Search over biaxial strain in the (0001) plane for the target band gap of Li2ZrN2 (P-3m1)

For Li2ZrN2 (P-3m1), we vary the biaxial strain in the (0001) plane and calculate the band gap with PBEsol in VASP until it meets 1.81 eV, within 0.01 eV. Our setup supports runs at -1.6, -0.8, 0, +0.8 and +1.6 % only.

The search begins at +0.8 %, with a result of 1.75 eV. The first result falls short of the target, but one point does not fix the direction. A run at -0.8 % gives 1.63 eV. From a linear estimate on the last two points, the target lies at about +1.60 %. The run at the nearest setting, +1.6 %, gives 1.81 eV. That is within the tolerance, which ends the search after three runs.